For Ta3NbRu4 (Pmmm), the goal is a lattice parameter a of 3.0388 Å within 0.0010 Å, and MACE-MPA-0 calculations in MACE 0.3.16 are used to find the pressure that achieves it. Only the settings 0, 1.5, 3 and 6 GPa were available for the calculations, and any answer must be drawn from them.

Starting at 0 GPa, the calculation returns 3.0456 Å.

The value so far was too high. Because pressure usually shortens the lattice parameters, the next run used 3 GPa, which gave 3.0311 Å.

A linear estimate from the last two runs points to about 1.4 GPa, so we run at 1.5 GPa, the closest available setting, and obtain 3.0383 Å.

The value is therefore acceptable, and the search concludes after three runs in total.

Each run described in this section appears in the table below, arranged in the order in which it was made.

| pressure (GPa) | a (Å) |
|---|---|
| 0 | 3.0456 |
| 3 | 3.0311 |
| 1.5 | 3.0383 |